# Search for a target Young's modulus among crystals that contain aluminium

The search seeks, among 14 crystals that contain aluminium, one with a Young's modulus of 45.8 GPa to within 8.0 GPa, calculating each candidate in turn with MACE-MPA-0 in MACE. The table lists the formation energy of each candidate as obtained in earlier calculations.

| candidate | structure | formation energy (eV/atom) |
|---|---|---|
| Al3NiCu2 | P-3m1 | -0.348 |
| Al2GaIn2As2P3 | Pm | -0.375 |
| NbAl5Co4 | P4/mmm | -0.554 |
| ScAl2InO6 | Cm | -2.784 |
| Al2CO | P-4m2 | -1.339 |
| AlGa3P2N2 | Cm | -0.386 |
| AlGaO3 | R3c | -2.576 |
| Al5In | P2/m | 0.104 |
| Al4CoPtRh2 | P4/mmm | -0.923 |
| AlGa2In3Cu6O12 | P-31m | -1.434 |
| AlNi3 | Cu3Au type | -0.426 |
| AlInSbAs | Pmm2 | -0.220 |
| Al2Ga2PN3 | Amm2 | -0.650 |
| Al3Ga4InSb8 | P3m1 | -0.161 |

Earlier results for crystals that contain aluminium show that those with a higher formation energy mostly have a lower Young's modulus, which guides the choice of candidates.

The first candidate, AlNi3, gives a Young's modulus of 195.2 GPa.

Too high, so the search turns to a higher formation energy, choosing Al5In (0.104 eV/atom), which gives 43.8 GPa.

It is thus the crystal sought, found after two runs.